At which strain along [0001] under uniaxial stress does the uniaxial stress of Al2AsP (R3m) reach 2.192 GPa, within 0.400 GPa? This section answers the question with PBE calculations in GPAW 26.7.0. The runs can only be made at the following settings: -3, -1.5, +1.5 and +3 %.

At +3 %, the first run gives a value of 3.919 GPa. To correct a value that is too high, we use the fact that more stretching needs more tensile stress. This leads to -1.5 %, and the run gives -2.018 GPa.

A straight line through the last two runs reaches the target at about +1.7 %. The nearest available setting is +1.5 %, which gives 1.985 GPa. That is close enough to 2.192 GPa, and no further runs are needed.